### Searching crystals of space group P3m1 that contain selenium for a target minimum direct gap

We seek, among 11 crystals of space group P3m1 that contain selenium, a crystal whose minimum direct gap equals 1.894 eV to within 0.040 eV. Each candidate is computed in turn with PBE0@PBE in GPAW. Geometry relaxation had been carried out with rev-vdW-DF2 before these calculations. Below, the candidates are listed with their known mean atomic mass.

```
candidate  mean atomic mass (u)
HfSnSeS3                   78.7
Mo2SeS3                    61.2
Sn2SeS3                    68.8
WMoTe3Se                  123.6
AlInTeSe                   87.1
Mo2TeSe2S                  84.9
HfSeS                      96.5
W3MoTeSe7                 110.7
W2TeSe3                   122.0
Zr2SeS3                    59.6
Mo4Te7Se                  113.0
```

Among crystals of space group P3m1 that contain selenium, a higher mean atomic mass has mostly gone with a smaller minimum direct gap in earlier results. The choice of candidates follows this trend.

For HfSeS, the first candidate, the calculated minimum direct gap is 3.213 eV. A higher mean atomic mass is needed, and WMoTe3Se (123.6 u) is calculated next, returning 1.908 eV. Since this agrees with the target of 1.894 eV, the search ends with this crystal.